Among 11 crystals that contain phosphorus, which has a density of 3.39 g/cm³, within 0.20 g/cm³? To find out, we calculated the density of one candidate at a time with SevenNet-l3i5 in SevenNet 0.13.0. The mean atomic mass of every candidate is known in advance and is listed below.

| candidate | mean atomic mass (u) |
|---|---|
| Ga3BP4 (R3m) | 43 |
| Al3SbAsP (Cm) | 51 |
| Ga4In4As3P5 (Cm) | 70 |
| ReMoP2 (P-3m1) | 86 |
| AlIn3As2P2 (R3m) | 73 |
| Nb4BPO2 (P-3m1) | 56 |
| Ga8AsP7 (F-43m) | 53 |
| In4Sb3P (Amm2) | 107 |
| BeSiP2 (R3m) | 25 |
| GaIn4AsP4 (Cm) | 73 |
| BaTaPO2 (P4/mmm) | 76 |

In earlier results for crystals that contain phosphorus, the mean atomic mass and the density mostly rise together, so that a higher mean atomic mass goes with a higher density. We use this to pick candidates.

The search begins with GaIn4AsP4. Its density is 4.67 g/cm³.

This is above the target, so we turned to Ga8AsP7, whose mean atomic mass of 53 u is lower. Its result is 4.17 g/cm³.

Since the result is too high, we moved to a lower mean atomic mass and calculated Al3SbAsP (51 u), obtaining 3.44 g/cm³.

This crystal therefore meets the requirement, and no further candidates need to be calculated.